Calculations with PET-OMat-S in UPET determine at which pressure the lattice parameter c of Al3NiCu (P3m1) reaches 4.8053 Å, to within 0.0050 Å. Only the settings 0, 2.5, 5 and 10 GPa can be computed.

Starting at 0 GPa, the value is 4.9123 Å. It is known that pressure usually shortens the lattice parameters. The value so far is too high, so the search continues with 2.5 GPa, which yields 4.8826 Å. By a linear estimate the target lies at about 9.0 GPa. The run at 10 GPa, the nearest setting, gives 4.8067 Å. The result lies close enough to 4.8053 Å, within the tolerance, and the search is complete.